At which pressure does the elastic constant C11 of ZnSe (zinc blende) come to 98 GPa, to within 1 GPa? This question is addressed through PBEsol calculations carried out in Quantum ESPRESSO. The runs are restricted to 0, 1, 2 and 3 GPa, and no other settings are available.

The initial run was made at 0 GPa and produced 90 GPa. The starting setting was the most extreme one available. Its value fell short of the target. Settings on the far side do not exist, so the search moved the other way. With 2 GPa, the value is 98 GPa. The search is therefore complete, having required two runs in total.